To establish the thickness of a film with (101) faces at which the net spin moment per atom of CrSb2 (I4/mcm) equaled 1.103 μB to within 0.010 μB, a series of r2SCAN calculations was run in the unnamed plane-wave code. All calculations used structures previously relaxed with PBE. Only the settings 4.3, 6.5, 8.6 and 10.8 Å were available for the calculations.

A first calculation was performed at 8.6 Å and yielded 1.077 μB. The value so far was too low, so a second calculation was performed at 6.5 Å to determine the direction. This gave 1.102 μB. The result was accordingly accepted as matching the target of 1.103 μB, and the search was stopped.